This study searches 15 crystals that contain gallium for a bulk modulus of 113.6 GPa within 5.0 GPa. Each candidate is evaluated in turn with MACE-MPA-0 as implemented in MACE.

The mean nearest-neighbour distance of each candidate, known from earlier calculations, is listed below.

| candidate | mean nearest-neighbour distance (Å) |
|---|---|
| ScGa4InN6 (P3m1) | 1.988 |
| Al3Ga4InO12 (P-3m1) | 1.965 |
| ScGa2N3 (Cm) | 1.982 |
| Ga3AlAs4 (P-43m) | 2.478 |
| Ga6BiSbAs4 (Pmn2_1) | 2.541 |
| GaAu2BiO4 (P-3m1) | 2.104 |
| AlGa3PN3 (P3m1) | 2.001 |
| ScGa11Ge6O30 (P1) | 1.842 |
| Ga3In5Ni4 (P-43m) | 2.607 |
| GaB3P4 (P-43m) | 2.038 |
| AlGa4N5 (I-4) | 1.934 |
| Cr3Ga2Fe3C2 (P-4m2) | 2.059 |
| Al2GaAs3 (Cm) | 2.476 |
| GaInO3 (R32) | 2.051 |
| GaCuTeSe (Cc) | 2.488 |

Previous results for crystals that contain gallium reveal an inverse correlation: those with a larger mean nearest-neighbour distance mostly exhibit a lower bulk modulus. This informs the order of evaluation.

Ga3In5Ni4 is calculated first and gives 76.7 GPa. Since the result lies below the target, the next candidate should have a smaller mean nearest-neighbour distance. The choice is Al2GaAs3 (2.476 Å), giving 78.0 GPa. With the value too low, a smaller mean nearest-neighbour distance is sought, and GaAu2BiO4 (2.104 Å) is selected. It returns 96.7 GPa. As this falls short of the target, a crystal with a smaller mean nearest-neighbour distance is chosen next: AlGa3PN3, with 2.001 Å, which gives 116.8 GPa. This crystal thus satisfies the target, and the search ends after four runs in total.